## Finding the strain along [1-100] under uniaxial stress at which Ga3InTe4 (P3m1) reaches a target minimum direct gap

At which strain along [1-100] under uniaxial stress does the minimum direct gap of Ga3InTe4 (P3m1) come to 0.72 eV, within 0.02 eV? This is determined with HSE06@PBE in GPAW 26.7.0. The calculations use structures previously relaxed with PBE+D3(BJ). Runs exist for -2, -1, 0, +1 and +2 % and for no other setting.

The first run, at -2 %, gives 0.98 eV. The first run used an extreme setting and gave a value above the target, so only settings on one side remain. The next is -1 %, which gives 0.90 eV. A linear estimate from the last two runs puts the target at about +1.3 %. The nearest setting available is +1 %, which gives 0.71 eV. This is within tolerance of the target, and the search ends.